To find which of 10 crystals of space group P4mm that contain oxygen has a band gap of 2.135 eV within 0.090 eV, calculations with LDA in Quantum ESPRESSO were carried out candidate by candidate. Before the present calculations, all structures had been relaxed using PBEsol. The candidates are listed below together with their known mean atomic mass.

```
candidate	mean atomic mass (u)
NaSbO2	44.19
SrTi2SnO6	39.81
HfPbO3	86.74
PbTiO3	60.61
NaSnO3	37.94
LiSnO3	34.73
BaTiO3	46.64
KSnO3	41.16
ZrHfPb2O6	78.01
WTeO6	50.93
```

Earlier results for crystals of space group P4mm that contain oxygen show that those with a higher mean atomic mass mostly have a larger band gap. This relation was used to guide the choice of candidates.

A value of 0.630 eV was obtained for the first candidate, WTeO6. Too low a result led to the choice of a crystal with a higher mean atomic mass, namely ZrHfPb2O6 (78.01 u), which yielded 2.146 eV. This crystal was therefore identified as the one sought, after two runs.